The pressure at which Mg3ZnO4 (Pm-3m) attains a chosen minimum direct gap

Here the question is at which pressure the minimum direct gap of Mg3ZnO4 (Pm-3m) comes to 4.91 eV (within 0.04 eV). Calculations with r2SCAN in the unnamed plane-wave code provide the answer. Runs are available at 0, 5, 10, 15 and 20 GPa and at no other settings.

Our first calculation was done at 0 GPa. It yields 4.29 eV. Because the first run was already at a limit of the range and came out too low, the remaining choices all fall on one side. 10 GPa was next in line and produced 4.79 eV. The result moved toward the target without reaching it, so the next run goes further, to 15 GPa. It yields 5.01 eV. No available setting meets the tolerance. The target of 4.91 eV lies between the results for the neighbouring settings 10 GPa and 15 GPa, but neither is close enough. The nearer of the two is 15 GPa, at 5.01 eV, and a straight line between the two results reaches the target at about 12.7 GPa.

The runs are gathered below, in the same order in which they were performed.

```
pressure (GPa)  minimum direct gap (eV)
0                                  4.29
10                                 4.79
15                                 5.01
```